## Finding a target minimum direct gap among crystals of space group Pmm2

We look for a crystal with a minimum direct gap of 0.6 eV within 0.1 eV among 10 crystals of space group Pmm2. Each candidate gets its own optB88-vdW calculation in SIESTA. Earlier calculations supply the volume per atom for all candidates. We list them in the table below.

| candidate | volume per atom (Å³) |
|---|---|
| ZrHfSn2O6 | 14.57 |
| ZrTiI2N2 | 22.96 |
| Ta2O5 | 12.64 |
| ZrHfGe2O6 | 14.13 |
| HfTiPb2O6 | 13.74 |
| CsGeI2Cl | 38.01 |
| Sn4Se3S | 27.40 |
| ZrHfPb2O6 | 14.65 |
| Cd4TeSe2S | 30.20 |
| YScIn2N4 | 13.23 |

To choose candidates, we use a trend from earlier results: among crystals of space group Pmm2, a larger volume per atom mostly comes with a smaller minimum direct gap.

We start with Ta2O5, which gives 2.6 eV. Too high, so we turn to a larger volume per atom and pick Cd4TeSe2S (30.20 Å³). The result is 0.4 eV. Fitting a straight line to the last two results places the target at a volume per atom of about 28.60 Å³. Sn4Se3S, at 27.40 Å³, is the closest of those left, and its result is 0.6 eV. That matches the target 0.6 eV within the tolerance, and the search stops at this crystal after three runs.